### Selection of crystals of three elements by band gap

The question was which of 9 crystals of three elements had a band gap of 1.26 eV, within 0.10 eV. It was answered by PBEsol+D3(BJ) calculations in Quantum ESPRESSO, one candidate after another. Before these calculations, all structures were relaxed with PBEsol. Each candidate's mean atomic mass was known beforehand, as listed here.

```
candidate,structure,mean atomic mass (u)
La2Se2O,P2_1/c,90.35
Ga6As5P,P3m1,68.66
Si3GeO8,Immm,23.74
Ga3InO6,Cm,42.00
InHO2,Pmn2_1,36.96
NaCu3O2,R-3m,40.94
LiAsO3,R-3,25.97
In6As5P,P3m1,91.21
Al6As5P,P3m1,47.29
```

Among crystals of three elements, a higher mean atomic mass mostly went with a smaller band gap in earlier results, and the search made use of this.

Ga3InO6 was taken as the first candidate. Its band gap was 1.67 eV. The value exceeded the target, so the search moved to a higher mean atomic mass, taking Al6As5P (47.29 u). It gave 1.28 eV. The search ended here, since this crystal was the one being looked for.